Control of the volume per atom of Ta2NbVN4 (P3m1) by the pressure

The task is to find the pressure at which Ta2NbVN4 (P3m1) has a volume per atom of 12.27 Å³, within 0.01 Å³, using r2SCAN in the unnamed plane-wave code. Calculations are available only at the following settings: 0, 1.5, 3, 4.5 and 6 GPa.

At 0 GPa, the first run yields 12.39 Å³. Because pressure lowers the volume per atom and the value so far is too high, 1.5 GPa is the setting to try next. It gives 12.31 Å³. The last step fell short of the target, so the search continues to 4.5 GPa, which gives 12.17 Å³. By a linear estimate, the target lies at about 2.4 GPa. The next run uses the nearest available setting, 3 GPa, and gives 12.24 Å³. No available setting meets the target of 12.27 Å³. The results for the neighbouring settings 1.5 GPa and 3 GPa bracket it, but neither lies within the tolerance. The closest is 3 GPa, with 12.24 Å³. A straight line between the two results reaches the target at about 2.4 GPa.